The question is at which thickness of a film with (0001) faces the electron affinity of BeF2 (P3_121) reaches 2.235 eV, within 0.005 eV. We answer it with r2SCAN calculations in VASP. The set of possible runs is limited to 7, 8.7, 10.4 and 12.2 Å.

At 10.4 Å, the first calculation comes out at 2.195 eV. The result is too low. To find out which direction helps, we make a second run at 7 Å, which comes out at 2.144 eV.

We moved away from the target, so the next run is on the other side, at 12.2 Å, giving 2.236 eV. So the result falls within the tolerance, and the search is finished after three runs.